### Finding the right strain along [010] under uniaxial stress for a chosen band gap in GaSBr (Pmmn)

We look for the strain along [010] under uniaxial stress that gives GaSBr (Pmmn) a band gap of 2.119 eV, within 0.010 eV. Each run is an HSE06@PBE calculation in GPAW. These calculations start from structures that were already relaxed with PBE+D3(BJ). Runs were possible at a fixed set of settings only. These were -3.6, -2.4, -1.2 and 0 %.

A first calculation at 0 % gives 2.241 eV. The first run sat at one end of the range of settings, and its value was too high. That leaves only settings on one side. The next run uses -2.4 %. It gives 2.158 eV. A linear estimate from the last two results points to about -3.5 %. We run the closest setting, -3.6 %, and get 2.096 eV. The search ends without a match. The target of 2.119 eV lies between the results for -3.6 % and -2.4 %, two neighbouring settings. Neither result is within the tolerance. The closest is -3.6 %, with 2.096 eV. A straight line between the two results reaches the target at about -3.2 %.